I want to find the biaxial strain in the (001) plane at which the volume per atom of LiAlAg2 (P4/mmm) reaches 16.20 Å³, within 0.01 Å³, using MACE-MPA-0 calculations in MACE 0.3.16. Runs are possible at 0, +0.5, +1 and +1.5 % and at no other setting.

First setting tried: 0 %. Result: 16.09 Å³.
The current value is too low, and stretching a crystal usually gives it more volume. That points me to +0.5 %, which came out at 16.15 Å³.
Drawing a straight line through the last two points puts the target near +0.92 %. At +1 %, the nearest available, the result is 16.20 Å³.
That matches 16.20 Å³ within tolerance. Done.

Here are all the runs described above, in the order I made them.

| strain (%) | volume per atom (Å³) |
|---|---|
| 0 | 16.09 |
| 0.5 | 16.15 |
| 1 | 16.20 |